Finding the right pressure for a chosen lattice parameter b in CdNiO4 (Imma)

The goal is a lattice parameter b of 5.7934 Å for CdNiO4 (Imma), give or take 0.0600 Å. The question is what pressure gets there. We use LDA calculations in CP2K to find out. Runs were possible at a fixed set of settings only. These were 0, 3, 6 and 9 GPa.

A first calculation at 0 GPa gives 6.9154 Å. The current value is too high. Here the physics helps, since pressure usually shortens the lattice parameters. The next setting is therefore 3 GPa. It gives 6.3347 Å. A straight line through the last two runs hits the target at about 5.8 GPa. The nearest available setting is 6 GPa. It gives 5.9851 Å. Fitting a straight line to the last two runs gives about 7.6 GPa. So the next run is at 9 GPa. It gives 5.7565 Å. That is within the tolerance, and the search ends.

All of these runs are collected in the table below. They appear in the order they were made.

| pressure (GPa) | b (Å) |
|---|---|
| 0 | 6.9154 |
| 3 | 6.3347 |
| 6 | 5.9851 |
| 9 | 5.7565 |